We seek the strain along [010] under uniaxial stress at which Zr2TiTa5Si4 (Cmm2) has a density of 10.926 g/cm³. A deviation of 0.008 g/cm³ is accepted. The density is calculated with LDA, using SIESTA. The choice of setting is limited. A run can be made at -3, -2, -1 and 0 % only.

The search starts at 0 %, which gives 10.771 g/cm³.
So far the result is too low. It is known that stretching a crystal usually lowers its density. The search therefore moves to -2 %. The value there is 10.877 g/cm³.
Drawing a straight line through the last two points, we expect the target near -2.9 %. The run at -3 %, the nearest setting, gives 10.931 g/cm³.
The target of 10.926 g/cm³ is thus met. The search required three runs.